Search over biaxial strain in the (001) plane for a target in-plane stress of Nb3Ag2TeS6 (Amm2)

The question addressed is at which biaxial strain in the (001) plane the in-plane stress of Nb3Ag2TeS6 (Amm2) reaches -8.1 GPa, within 0.7 GPa. This is answered by PBEsol calculations in VASP 6.6.1. Only the settings -3, -1.5, +1.5 and +3 % are available for the runs.

A first run was made at +3 %, giving 5.4 GPa. The value obtained so far is too high. Since more stretching needs more tensile stress, the next run is made with +1.5 %, which gives 3.0 GPa.

Since the last step moved in the right direction but fell short, a run further on, at -3 %, was made and gave -7.8 GPa. The tolerance is met, so the search is ended here.